The task is to find, among 11 films with (110) faces, a crystal with an ionisation energy of 4.9 eV, within 0.1 eV. The ionisation energy is computed for one candidate after another, using r2SCAN in VASP 6.6.1. All crystal structures had been optimized with PBE before the calculations. The table lists the band gap of each candidate. These values come from earlier calculations.

| candidate | crystal structure | film | band gap (eV) |
|---|---|---|---|
| ZnGeAs2(110) | I-42d | 10.2 Å | 0.616 |
| SiO2(110) | C222_1 | 13.2 Å | 2.108 |
| NaAgO(110) | half-Heusler | 4.0 Å | 1.037 |
| MgCdO2(110) | P4/mmm | 11.5 Å | 0.893 |
| Al2O3(110) | C2/m | 11.4 Å | 3.933 |
| YScN2(110) | P4/mmm | 11.8 Å | 0.464 |
| NaCl(110) | rock salt | 18.1 Å | 5.144 |
| HfSiO4(110) | I4_1/amd | 9.4 Å | 4.923 |
| Si(110) | diamond | 13.6 Å, H-capped | 1.151 |
| LiInTe2(110) | I-42d | 9.2 Å | 2.031 |
| GaAs(110) | – | 10 Å, As at the surface | 1.130 |

Earlier results give us a guide for films with (110) faces. The band gap and the ionisation energy mostly rise together in them. So a larger band gap points to a higher ionisation energy. We start with Al2O3(110). The calculation gives 6.7 eV. The result exceeds the target. The next candidate should have a smaller band gap. We take LiInTe2(110), whose band gap is 2.031 eV, and obtain 5.9 eV. We are above the target. We therefore move to a smaller band gap. The candidate MgCdO2(110) has 0.893 eV and gives 4.3 eV. A straight line through the last two results puts the target at a band gap of about 1.320 eV. Of the remaining crystals, Si(110) comes nearest, with 1.151 eV. It gives 4.8 eV. This is within the tolerance. So this crystal is the one we were looking for.